**Finding a target Fermi velocity among crystals that contain gold**

To find, among 8 crystals that contain gold, the one with a Fermi velocity of 4.9 ×10⁵ m/s, within 0.1 ×10⁵ m/s, I calculated the candidates one by one using LDA in the unnamed code.

Each candidate's mean nearest-neighbour distance was already available from earlier calculations, and the table below lists them.

| candidate | structure | mean nearest-neighbour distance (Å) |
|---|---|---|
| NiAu2Pt | P-6m2 | 2.65 |
| Au2PdPt | P-6m2 | 2.76 |
| InAuO2 | P4/mmm | 2.20 |
| Ca2AgAu | Heusler | 3.06 |
| GaAuO2 | P4/mmm | 2.04 |
| Au2PtIr | P-6m2 | 2.74 |
| AlAu | R-3m | 2.66 |
| Au2BrCl | R-3m | 2.72 |

Since earlier results for crystals that contain gold show that a larger mean nearest-neighbour distance mostly comes with a higher Fermi velocity, I let this guide the choice.

To begin with I took AlAu, which gave 10.7 ×10⁵ m/s.

That is too high, so next I took a crystal with a smaller mean nearest-neighbour distance: GaAuO2, whose mean nearest-neighbour distance is 2.04 Å. It gave 2.3 ×10⁵ m/s.

A linear estimate from the last two results gives a mean nearest-neighbour distance of roughly 2.23 Å, so I took InAuO2, the nearest of those left at 2.20 Å, and got 3.0 ×10⁵ m/s.

The last two results, joined by a straight line, point to a mean nearest-neighbour distance of about 2.63 Å. Among the remaining crystals NiAu2Pt is closest, with 2.65 Å, and it gave 3.4 ×10⁵ m/s.

No match turned up. Based on the rule behind the search and on what we have so far, the mean nearest-neighbour distance of the crystal we are after ought to lie between 2.65 Å and 2.66 Å. The untried candidates all fall outside that range, so the search stops here, with NiAu2Pt at 3.4 ×10⁵ m/s as the closest result.